# Looking through crystals with the cubic perovskite structure for a given volume per atom

I used PET-MAD-S 1.6 in UPET to find which of 9 crystals with the cubic perovskite structure reaches a volume per atom of 11.98 Å³. The tolerance was 0.70 Å³, and each run covered one candidate. The mean atomic mass is already known for each candidate. Here it is:

| candidate | mean atomic mass (u) |
|---|---|
| SrSnSe3 | 88.6 |
| KTaO3 | 53.6 |
| KTaSe3 | 91.4 |
| SrSnO3 | 50.9 |
| TlHgBr3 | 128.9 |
| NaHgH3 | 45.3 |
| NaZnH3 | 18.3 |
| SrSnS3 | 60.5 |
| LiSrH3 | 19.5 |

I went by a trend seen in earlier results for crystals with the cubic perovskite structure. Those with a higher mean atomic mass mostly have a larger volume per atom.

The first candidate is NaZnH3. Its volume per atom comes out as 9.73 Å³.

This falls short. LiSrH3 has a higher mean atomic mass, 19.5 u, so I tried it next. It gives 10.99 Å³.

Too low, so I picked NaHgH3, whose mean atomic mass is higher at 45.3 u. Its result is 12.37 Å³.

That matches the target of 11.98 Å³. The search ends with this crystal, after three runs.